Screening of crystals that contain iron by volume per atom

Among 10 crystals that contain iron, a crystal with a volume per atom of 12.8 Å³, to within 0.6 Å³, was sought. Candidates were calculated one after another with PBE, using VASP 6.6.1. The candidates are listed below together with their mean atomic mass, which was known in advance.

| candidate | mean atomic mass (u) |
|---|---|
| LaFeSb3 (Pbcm) | 112.0 |
| ErFe4B4 (P4_2/nmc) | 48.2 |
| Nd10MgFeSb4 (I422) | 125.6 |
| FeMoB8 (C2/m) | 23.8 |
| Nb2Fe3Ge (P6_3/mmc) | 71.0 |
| Lu2YFe (Pnma) | 123.7 |
| Mn10Ga3InFe2 (Pm) | 61.6 |
| Sc2Fe3CoSi4 (Pma2) | 42.9 |
| MgFe6Ge6 (P6/mmm) | 61.2 |
| Zr9Fe2Sb4 (P4/mbm) | 94.6 |

Earlier work on crystals that contain iron had shown a general tendency for a higher mean atomic mass to accompany a larger volume per atom, and the search followed this tendency.

Lu2YFe was calculated first, and its volume per atom was found to be 24.2 Å³. Being too high, the result led to the choice of Nb2Fe3Ge, a crystal with a lower mean atomic mass of 71.0 u, which yielded 13.7 Å³. A straight line through the last two results put the target at a mean atomic mass of about 66.5 u. Of the candidates left, Mn10Ga3InFe2 came nearest, at 61.6 u, and it gave 12.6 Å³. This crystal matched the target of 12.8 Å³, and the search ended after three runs.